The question is at which share of N replaced by C the density of states near the Fermi level of TaNb4N5 (Amm2) reaches 0.756 states/eV per atom, within 0.030 states/eV per atom. Calculations with PBE in GPAW answer it. Calculations are available only at 0, 40, 60, 80 and 100 %.

We begin with a run at 60 %. This gives 0.584 states/eV per atom.
The first value lies below the target. One run cannot tell which way to move. A second run at 80 % gives 0.686 states/eV per atom.
The last two runs define a straight line. That line meets the target at about 94 %. The next run is at the nearest available setting, 100 %, and gives 0.767 states/eV per atom.
This is within the tolerance of the target. The search stops here.

The runs described above are summarized in the next table. Their order is the order in which they were made.

| share replaced (%) | DOS within 0.4 eV of the Fermi level (states/eV per atom) |
|---|---|
| 60 | 0.584 |
| 80 | 0.686 |
| 100 | 0.767 |